Which of 8 films that contain zirconium has an ionisation energy of 7.78 eV within 0.10 eV? Ionisation energy is calculated one candidate at a time with LDA in CP2K 2026.2.

The band gap of the candidates, from earlier calculations:

<table>
<tr><th>candidate</th><th>crystal structure</th><th>film</th><th>band gap (eV)</th></tr>
<tr><td>Zr3Si3S4O8(001)</td><td>–</td><td>8 Å, S at the surface</td><td>1.3</td></tr>
<tr><td>ZrO2(100)</td><td>Pca2_1</td><td>5.3 Å</td><td>3.7</td></tr>
<tr><td>ZrNiSn(110)</td><td>half-Heusler</td><td>4.3 Å</td><td>0.3</td></tr>
<tr><td>Zr3Si3Se4O8(001)</td><td>–</td><td>8 Å, Se at the surface</td><td>0.3</td></tr>
<tr><td>ZrSiO4(001)</td><td>–</td><td>8 Å, O at the surface</td><td>4.0</td></tr>
<tr><td>ZrSO(001)</td><td>P2_13</td><td>8.5 Å</td><td>1.9</td></tr>
<tr><td>ZrTiO4(001)</td><td>P2/c</td><td>7.7 Å</td><td>2.4</td></tr>
<tr><td>Cs2ZrF6(10-10)</td><td>P-3m1</td><td>21.4 Å</td><td>6.8</td></tr>
</table>

For films that contain zirconium, earlier results link a larger band gap mostly to a higher ionisation energy. The choice of candidates follows this.

1. For Zr3Si3S4O8(001), the first candidate, ionisation energy is 6.10 eV.
2. Below the target, so a larger band gap is tried next. ZrO2(100), at 3.7 eV, gives 7.76 eV.

Match found after two runs: this crystal meets 7.78 eV within tolerance.